Here the strain along [010] under uniaxial stress is varied until the transverse strain of Rb2Cr2O7 (C2/c) comes to 0.170 %, allowing 0.040 % either way. Each run is an LDA calculation in Quantum ESPRESSO. Only the following settings can be run: -3, -1.5, +1.5 and +3 %.

Starting at +1.5 %, the calculation gives -0.227 %. So far the result is too low, and because a crystal that is stretched in one direction usually shrinks across it, the search moves to -3 %. That run gives 0.325 %.

Fitting a straight line to the last two runs gives roughly -1.7 %. Taking the nearest available setting, -1.5 %, the result is 0.194 %. That falls within the tolerance around the target, which ends the search.